Goal: find, among 13 single layers that contain selenium, a crystal whose band gap is 1.033 eV give or take 0.060 eV. Method: r2SCAN+D4, code: unnamed code, one crystal per run. From earlier calculations we already know the mean nearest-neighbour distance of every candidate. Here they are:

```
candidate      mean nearest-neighbour distance (Å)
Ga3InSe4                                    2.4740
GaSe                                        2.4443
Al5InTeSe3S2                                2.4215
In2SeS                                      2.5842
Al6TeSe3S2                                  2.4116
Ga4TeSeS2                                   2.3919
Bi4SeS5                                     2.7784
In6TeSe3S2                                  2.6146
Bi5SbSe9                                    2.8653
Al4In2TeSe3S2                               2.4260
In6Te2Se3S                                  2.6434
Bi5SbTe3Se6                                 2.9006
In4TeSeS2                                   2.5838
```

A useful guide for single layers that contain selenium: in earlier results, a larger mean nearest-neighbour distance mostly came with a smaller band gap. We choose candidates with this in mind. First up is In6TeSe3S2, with a result of 2.019 eV. To bring the value down we choose a larger mean nearest-neighbour distance: Bi5SbTe3Se6 has 2.9006 Å and gives 0.926 eV. A linear estimate from the last two results points to a mean nearest-neighbour distance of about 2.8726 Å. The closest remaining candidate is Bi5SbSe9, at 2.8653 Å. It gives 1.001 eV. That meets the target of 1.033 eV within the tolerance, and the search stops here.